At which biaxial strain in the (100) plane does In3Cu5O4 (C2) have a volume per atom of 17.961 Å³? A deviation of up to 0.010 Å³ is accepted. The search uses PBE calculations run in GPAW. Calculations can be performed at 0, +0.75, +1.5 and +2.25 % and at no other setting.

Run 1: 0 %. Result: 17.727 Å³. Status: the value is too low. Known relation: stretching a crystal usually gives it more volume. Next setting: +0.75 %. Result: 17.794 Å³. Drawing a straight line through the last two runs puts the target at about +2.62 %. The run is made at +2.25 %, as close as possible. It gives 17.959 Å³. The target of 17.961 Å³ is met within the tolerance. The search stops here.